Finding the biaxial strain in the (110) plane at which Ge3C (P-4m2) reaches a wanted density

Using GPAW with PBEsol, we search for the biaxial strain in the (110) plane at which the density of Ge3C (P-4m2) equals 5.75 g/cm³, allowing 0.02 g/cm³. Runs can be performed at -2.4, -1.2, 0, +1.2 and +2.4 %, but not at any intermediate setting.

The first calculation, at 0 %, yields 5.66 g/cm³. The result so far is too low. Since stretching a crystal usually lowers its density, we move to -2.4 %, which gives 5.83 g/cm³.

A linear estimate from the last two results points to about -1.3 %, so we run at -1.2 % and obtain 5.74 g/cm³. This is within the tolerance, so the search ends here after three runs.